Target: a mean nearest-neighbour distance of 1.8053 Å for SiGe5N8 (Pm), within 0.0020 Å. The biaxial strain in the (001) plane is varied. Runs use PBEsol in VASP. Runs are available only at -3, -1.5, 0, +1.5 and +3 %.

The search starts at +1.5 %. The result is 1.8160 Å.

Current value: too high. It is known that stretching a crystal usually moves its atoms apart. That points to -1.5 %, which gives 1.7957 Å.

A linear estimate from the last two runs puts the target at about -0.1 %. The next run is at 0 %, the nearest setting. Result: 1.8061 Å.

This meets the target of 1.8053 Å. No further runs.